This section follows a search for the pressure at which the basal-plane product of resistivity and mean free path of Nb2C (CdI2 type) equals 17.508 ×10⁻¹⁶ Ω m² within 0.200 ×10⁻¹⁶ Ω m², using PBEsol in GPAW. We cannot choose the setting freely, because runs are possible only at 0, 3, 6 and 12 GPa.

A first calculation at 0 GPa yields 18.701 ×10⁻¹⁶ Ω m². Since the first run, made at the end of the range, gave a value that was too high, every setting that could lower it lies on the same side. We take 3 GPa next and find 17.380 ×10⁻¹⁶ Ω m². With 17.380 ×10⁻¹⁶ Ω m² at 3 GPa, the target of 17.508 ×10⁻¹⁶ Ω m² is met, and the search ends after two runs. By interpolation between the runs, exactly 17.508 ×10⁻¹⁶ Ω m² corresponds to about 2.71 GPa.